Finding a crystal with a chosen density among crystals that contain iridium

Among 11 crystals that contain iridium, I want one whose density is 11.324 g/cm³, within 0.300 g/cm³. I run PBEsol in VASP, one candidate after another.

I already have the mean atomic mass for each candidate. It is listed here:

| candidate | mean atomic mass (u) |
|---|---|
| CeIr3B2 (P6/mmm) | 123.1 |
| TaCoIrRu (Pmmm) | 133.3 |
| Ir4Si3Ge (Pmc2_1) | 115.7 |
| TaAlIr2 (P4/mmm) | 148.1 |
| Cu4AgIr (Pm) | 92.4 |
| Ti4FeCoIr2 (R-3m) | 86.3 |
| BaIn2AgIr (I4mm) | 133.4 |
| Li2IrS3 (C2/m) | 50.4 |
| CeIr2P2 (P4/nmm) | 117.3 |
| MnCoNi5Ir (Pmmm) | 74.9 |
| NaLiIr2O6 (R3) | 51.0 |

Among crystals that contain iridium, a higher mean atomic mass has mostly gone with a higher density in earlier results. This guides my choice.

Ir4Si3Ge comes first. It gives 13.374 g/cm³.

Too high. Moving to a lower mean atomic mass, the next choice is Cu4AgIr (92.4 u), which yields 12.040 g/cm³.

The last two results, joined by a straight line, point to a mean atomic mass of about 79.9 u. I pick MnCoNi5Ir, at 74.9 u, and get 11.149 g/cm³.

That is the crystal sought. I needed three runs to find it.